Finding the thickness of a film with (111) faces that gives Li2O (antifluorite) the wanted mean nearest-neighbour distance

The question here is at which thickness of a film with (111) faces the mean nearest-neighbour distance of Li2O (antifluorite) reaches 1.9943 Å, within 0.0006 Å. Calculations with MACE-MPA-0 in MACE 0.3.16 are used to answer it. Calculations can be run only at the following settings: 8, 10.7, 13.4 and 16 Å.

The search begins at 13.4 Å. The result is 1.9981 Å. The value is above the target. With only one run it is not yet clear which direction lowers it, so the next run is at 10.7 Å, which gives 1.9943 Å. That result is close enough to 1.9943 Å, and the search stops.